Target: surface energy of 0.34 J/m², tolerance 0.06 J/m². Candidates: 10 films with (11-20) faces. Method: PBE. Program: VASP 6.6.1. Calculations are made one candidate at a time.

The candidates and their mean nearest-neighbour distance, as obtained in earlier calculations:

```
candidate         crystal structure   film  mean nearest-neighbour distance (Å)
Zn2SeS(11-20)                   R3m  4.0 Å                                2.308
Mg5Se2S3(11-20)                 R3m  8.2 Å                                2.433
AlGaPN(11-20)                  P3m1  7.1 Å                                1.983
Pb2SeS(11-20)                  R-3m  4.3 Å                                2.763
ScAlO3(11-20)                   R3c  7.7 Å                                1.895
FeNi2Pt(11-20)                P-6m2  3.9 Å                                2.415
Li2ZnCdP2(11-20)                R3m  8.4 Å                                2.479
ZnCdO2(11-20)                   R3m  3.4 Å                                1.919
TaSiC2(11-20)                  P3m1  6.4 Å                                1.897
ZnSnBi2(11-20)                  R3m  7.0 Å                                2.825
```

The choice is guided by earlier results for films with (11-20) faces: in these, the surface energy is mostly lower where the mean nearest-neighbour distance is larger.

The first candidate is ZnCdO2(11-20). Its surface energy is 0.51 J/m².

Since the value exceeds the target, the search moves to a larger mean nearest-neighbour distance. AlGaPN(11-20), at 1.983 Å, gives 0.37 J/m².

The result agrees with the target of 0.34 J/m² within the tolerance. This crystal is therefore the one sought, found after two runs.